For ZnCdSe2 (P3m1), the thickness of a film with (11-20) faces is sought that gives a mean nearest-neighbour distance of 2.4631 Å to within 0.0008 Å. Each setting is evaluated with PBEsol in the unnamed code. Calculations are available only at 6.2, 8.2, 10.3 and 12.4 Å, so the question can be answered only for these settings.

At 6.2 Å, the initial calculation yields 2.4468 Å. Because the opening run at the extreme end of the range already produced a value below the target, the search could move in one direction only. At 8.2 Å the result was 2.4491 Å. Although the last step went the right way, it fell short, so the next run is made further on at 12.4 Å. It yields 2.4634 Å. Since the target of 2.4631 Å is met within the tolerance, the search stops here.

In order of execution, the runs are summarized in the table below.

| thickness (Å) | mean nearest-neighbour distance (Å) |
|---|---|
| 6.2 | 2.4468 |
| 8.2 | 2.4491 |
| 12.4 | 2.4634 |